# Matching a set maximum zone-centre phonon frequency without LO shift within crystals of space group P3m1

Which of these 14 crystals of space group P3m1 has a maximum zone-centre phonon frequency without LO shift of 641 cm⁻¹, within 20 cm⁻¹? We find out by calculating one candidate after another with r2SCAN+D3(BJ) in the unnamed code. Here is the volume per atom of each candidate, known from earlier calculations:

| candidate | volume per atom (Å³) |
|---|---|
| AlAgSe2 | 20.99 |
| W2MoS6 | 17.93 |
| Nb3VC2 | 13.16 |
| YScGaN3 | 11.63 |
| YScInN3 | 12.72 |
| MgGeN2 | 11.79 |
| AsTeI | 31.89 |
| W2Te3Se | 24.14 |
| In4Se3S | 28.86 |
| Ga3InS4 | 22.63 |
| SnSeS | 24.62 |
| Al4Se3S | 24.12 |
| Al3AsP2 | 21.03 |
| Cd4Hg2Te3Se3 | 31.58 |

Earlier results on crystals of space group P3m1 link the two properties. Where the volume per atom is larger, the maximum zone-centre phonon frequency without LO shift is mostly lower, and this guides which candidate to try. Starting with W2Te3Se, we get a maximum zone-centre phonon frequency without LO shift of 278 cm⁻¹. Too low, so we go to a smaller volume per atom: YScGaN3 (11.63 Å³), which gives 639 cm⁻¹. This is the crystal that was sought, with a value matching 641 cm⁻¹.